We seek a crystal with an ionisation energy of 6.28 eV, within 0.03 eV, among 9 films that contain zinc. Each candidate is calculated in turn with r2SCAN+D4, using the unnamed code. The atomic positions and cell shapes had been optimised with r2SCAN in advance.

Earlier calculations give the band gap of each candidate. The values are listed below.

| candidate | crystal structure | film | band gap (eV) |
|---|---|---|---|
| MgZn2Cd3O6(10-10) | P31m | 10.1 Å | 1.31 |
| MgZn4S5(100) | Imm2 | 5.7 Å | 3.08 |
| ZnSe(11-20) | wurtzite | 6.1 Å | 2.81 |
| ZnCd2S3(100) | C2 | 12.0 Å | 2.15 |
| MgZn3Cd2O6(10-10) | P31m | 15.3 Å | 1.37 |
| ZnHgTeSe(11-20) | P3m1 | 8.5 Å | 1.52 |
| HgZnTe2(11-20) | R3m | 4.4 Å | 1.92 |
| Zn2BeSe2S(11-20) | P3m1 | 7.6 Å | 3.04 |
| MgZnSe2(11-20) | P3m1 | 10.4 Å | 2.86 |

The choice among candidates rests on a trend seen earlier for films that contain zinc. There, a higher ionisation energy mostly accompanies a larger band gap.

1. HgZnTe2(11-20) is calculated first. The result is 5.45 eV.
2. The target lies above this value. The next crystal should have a larger band gap, and MgZn4S5(100), at 3.08 eV, is chosen. Its result is 6.27 eV.

It meets the target of 6.28 eV within the tolerance. The search ends after two runs.